## Looking for a crystal with a chosen longitudinal speed of sound among crystals of space group P-62m

Among 14 crystals of space group P-62m, I searched for the one whose longitudinal speed of sound is 7.9 km/s, with a tolerance of 0.2 km/s. I calculated the longitudinal speed of sound for each candidate in turn using PET-OMAD-S in UPET 0.3.1. Earlier calculations give the volume per atom for every candidate. I list them below.

| candidate | volume per atom (Å³) |
|---|---|
| Hf3Cu4As2 | 15.102 |
| Ta6Si2B | 15.132 |
| CsKS2 | 34.168 |
| TaNb3V2N6 | 9.957 |
| YAgSn | 22.673 |
| TaMoSi | 15.024 |
| NaCaP | 22.177 |
| NaSrP | 24.737 |
| Mg6SeS5 | 17.979 |
| Pt5Mo | 14.916 |
| Mg4PCl5 | 24.142 |
| CaInGe | 23.945 |
| Zn3Cu2Au7 | 15.482 |
| TaV5N6 | 8.696 |

For crystals of space group P-62m, earlier results suggest that the longitudinal speed of sound is mostly lower when the volume per atom is larger. I used this rule to pick candidates.

My first calculation was for TaMoSi, with a result of 5.8 km/s.

To bring the result up, I went to TaV5N6, which has a smaller volume per atom (8.696 Å³). Its result was 8.3 km/s.

A linear estimate from the last two results pointed to a volume per atom of about 9.708 Å³. I picked TaNb3V2N6, with 9.957 Å³, as the closest remaining crystal and obtained 8.0 km/s.

I took this crystal as the answer, having made three runs.